Search of crystals of space group P3m1 for a given minimum optical phonon frequency

PBE calculations in VASP, one candidate at a time, seek a minimum optical phonon frequency of 28.2 cm⁻¹ (within 5.0 cm⁻¹) among 11 crystals of space group P3m1. Values of bulk modulus for the candidates, taken from earlier calculations:

```
candidate    bulk modulus (GPa)
Mg5HgTe4Se2                36.7
Al2InP2N                   85.3
Al2GaN3                   186.3
Ga2InSbP2                  56.7
CaTiSeO2                  100.2
Ga2InSb3                   41.2
AlIn5P6                    62.9
ZnCd2HgTe4                 36.3
TiSi3C4                   194.8
TaNbGe                    155.9
Al2Ga2PN3                 139.5
```

The choice is guided by earlier results for crystals of space group P3m1: where the bulk modulus is higher, the minimum optical phonon frequency is mostly higher as well. The first candidate is Al2InP2N, with a minimum optical phonon frequency of 62.5 cm⁻¹. Since the value is too high, the search moves to a lower bulk modulus: Mg5HgTe4Se2 (36.7 GPa), giving 18.7 cm⁻¹. By a straight line through the last two results, the target lies at a bulk modulus of about 47.2 GPa. Ga2InSb3 (41.2 GPa) is nearest and yields 33.9 cm⁻¹. Bulk modulus of the wanted crystal, as inferred from the results and the search rule: between 36.7 GPa and 41.2 GPa. No untried candidate lies in this range, so the search stops here. The closest value, 33.9 cm⁻¹, belongs to Ga2InSb3.